Which of 9 crystals of space group Pm-3m that contain fluorine has a Young's modulus of 74.3 GPa, within 2.0 GPa? The Young's modulus is calculated for one candidate at a time with PBEsol in VASP. From earlier calculations, the candidates have the following formation energies.

```
candidate  formation energy (eV/atom)
Rb4Br3F                         -1.97
Cs3NaF4                         -2.56
Rb4BrF3                         -2.32
HgPb3F8                         -2.13
Cs4H3F                          -0.81
K4HF3                           -2.09
CaPb3F8                         -2.75
Na4Br3F                         -1.81
CsLi3F4                         -2.31
```

Earlier results for crystals of space group Pm-3m that contain fluorine show that those with a higher formation energy mostly have a lower Young's modulus, which guides the choice of candidates.

The first candidate, HgPb3F8, gives a Young's modulus of 61.9 GPa. Since the value is too low, Rb4BrF3 follows, with its lower formation energy of -2.32 eV/atom. The result is 27.1 GPa. Against the rule of thumb, Rb4BrF3 lies further from the target, a sign that formation energy is not all that counts. To raise the result, CaPb3F8, with a lower formation energy of -2.75 eV/atom, is calculated next: 73.5 GPa. The search ends here, as this crystal fulfils the requirement.